To find the biaxial strain in the (010) plane that brings the volume per atom of SiGeSn2O8 (Cmm2) to 10.23 Å³ within 0.03 Å³, a series of SevenNet-0 calculations was run in SevenNet 0.13.0. Calculations are, however, available only at -3.6, -2.4, -1.2 and 0 %, so the answer must be drawn from these settings alone.

At 0 %, the calculation yields 10.65 Å³. −1.2 % is the setting taken next. The reasoning is straightforward: the value is at present too high, and stretching a crystal usually gives it more volume. At −1.2 % the calculation gives 10.45 Å³. A straight line through the last two runs reaches the target at about −2.5 %. The nearest available setting is −2.4 %, which gives 10.24 Å³. The target of 10.23 Å³ is thereby met to within the tolerance, and the search stops here.